Our task is to find the pressure at which SrCl2 (fluorite) has a Poisson's ratio of 0.3343, within 0.0006. Calculations with PBEsol, run in Quantum ESPRESSO, will answer it. The choice is restricted to 0, 0.5, 1 and 1.5 GPa, since these are the only settings at which a run can be made.

Our first calculation is made at 0 GPa. It gives 0.3256. An extreme setting was used first, and it produced a value below what we want. The search can only go one way from there. The next run, with 0.5 GPa, gives 0.3302. Drawing a straight line through the last two results, we expect the target at roughly 0.95 GPa. We run at 1 GPa, the closest available setting, and obtain 0.3344. That is close enough to the target of 0.3343, so we stop.